## Finding the pressure that gives In5CuAgSn (P4mm) a desired lattice parameter c

We ask at which pressure the lattice parameter c of In5CuAgSn (P4mm) reaches 17.362 Å, within 0.009 Å, and answer this with PBEsol calculations in VASP. Runs are available at 0, 0.5, 1 and 1.5 GPa and at no other settings.

Beginning at 0 GPa, we find 17.485 Å.

The value so far is too high. Since pressure usually shortens the lattice parameters, the next run moved to 1 GPa, which gave 17.367 Å. This is within the tolerance of the target value, so the search ends here after two runs.